This entry searches for the biaxial strain in the (11-20) plane at which the mean nearest-neighbour distance of W3Mo (R-3m) is 2.7352 Å, allowing 0.0010 Å. r2SCAN calculations in VASP supply the values. The calculations can be set up at 0, +1.2, +2.4 and +3.6 %, and at no other settings.

First run: at 0 %, the value is 2.7422 Å. The starting point was the extreme setting, and the value it produced was too high. Because no setting lies further out, the remaining candidates are all on one side. Running +1.2 % gives 2.7356 Å. This meets the target of 2.7352 Å within the tolerance, which ends the search.